### Adjustment of biaxial strain in the (001) plane toward a set mean nearest-neighbour distance for NbCo6W (P4/mmm)

The target was a mean nearest-neighbour distance of 2.5102 Å for NbCo6W (P4/mmm), within 0.0005 Å, reached by varying the biaxial strain in the (001) plane. The calculations used PBEsol in VASP. Runs were possible only at 0, +1.2, +2.4 and +3.6 %.

The first run, at 0 %, gave 2.5006 Å. It is known that stretching a crystal usually moves its atoms apart. Because the current value was too low, +1.2 % was chosen next. It gave 2.5088 Å. The value approached the target without reaching it, so +2.4 % was tried next. It returned 2.5101 Å. This was within the tolerance, and the search for 2.5102 Å ended after three runs.